The target is a lattice parameter a of 5.415 Å, within 0.040 Å. The candidates are 8 crystals of space group I-4. They are calculated one after the other with optB86b-vdW in VASP.

The table lists the mean atomic mass of each candidate, which is already known:

```
candidate  mean atomic mass (u)
MgSi2GeN4                 26.14
Cu2ZnSnS4                 54.93
Be2SiSnP4                 36.09
Si2GeSnN4                 37.94
LiAgB2S4                  33.08
LiAgB2Te4                 80.85
LiAgB2O4                  25.05
LiAgB2Se4                 56.54
```

Among crystals of space group I-4, those with a higher mean atomic mass mostly have a larger lattice parameter a. We use this trend to choose the next candidate.

We start with LiAgB2O4, which gives 4.516 Å. The result is below the target, so we pick a crystal with a higher mean atomic mass. This is LiAgB2Se4, with 56.54 u. It yields 5.737 Å. A linear estimate from the last two results points to a mean atomic mass of about 48.24 u. The closest candidate left is Cu2ZnSnS4, with 54.93 u. Its result is 5.429 Å. This is within the tolerance. The search is complete.